Which of 12 crystals that contain aluminium comes to an elastic constant C11 of 147.59 GPa, within 3.00 GPa, was determined through successive PET-MAD-S 1.6+D3(BJ) calculations in UPET, one candidate per run.

The candidates and their volume per atom, as known from earlier calculations, are set out below.

| candidate | structure | volume per atom (Å³) |
|---|---|---|
| CaAlSbO | P6_3mc | 21.0 |
| CaAlPO | P6_3mc | 17.2 |
| ZnAlBiS4 | I-4 | 24.1 |
| AlGaTe2 | P3m1 | 30.6 |
| ScAl2F9 | P4/mmm | 13.3 |
| AlInSbAs | P3m1 | 28.5 |
| Al2TeSe | R3m | 27.9 |
| AlGaSbAs | R3m | 25.4 |
| AlIn6As7 | R3m | 27.2 |
| ZnAlBS4 | I-4 | 18.4 |
| Al4TeSe2S | R3m | 25.4 |
| CaAlAsO | P6_3mc | 18.2 |

The choice was guided by earlier results for crystals that contain aluminium, in which a larger volume per atom usually accompanied a lower elastic constant C11. The search begins with CaAlPO, which gives 160.62 GPa. This is too high, so a crystal with a larger volume per atom is taken next: CaAlAsO, with a volume per atom of 18.2 Å³. It gives 148.28 GPa. This crystal is therefore the one that was sought, and the search ended there.